We calculate the mean nearest-neighbour distance of TaV4WC6 (P-6) with r2SCAN in VASP at several values of the biaxial strain in the (0001) plane, and stop when it reaches 2.142 Å within 0.002 Å. At present the workflow accepts just the settings -1.6, -0.8, 0, +0.8 and +1.6 %.

At 0 %, the first calculation yields 2.139 Å.

The last run leaves the value too low. It is known that stretching a crystal usually moves its atoms apart. Accordingly, the next run takes +0.8 %, giving 2.147 Å.

The search ends without a match. Settings 0 % and +0.8 % are neighbours and enclose 2.142 Å, yet both miss the tolerance. Of the two, 0 % gives the closer value, 2.139 Å, and a linear estimate places the target near +0.30 %.